The aim is to find the pressure at which Ga2PN (P-4m2) has a lattice parameter a of 3.39 Å, to within 0.01 Å. Calculations use MACE-MPA-0 in MACE. Calculations can be done at 0, 2, 4 and 8 GPa only.

The search begins at 0 GPa, which gives 3.51 Å.

The current result is too high. It is known that pressure usually shortens the lattice parameters. This points to 4 GPa, which gives 3.45 Å.

A linear estimate from the last two runs puts the target near 8.0 GPa. We run at 8 GPa, the closest setting, and get 3.39 Å.

The target is met within the tolerance, and the search is complete.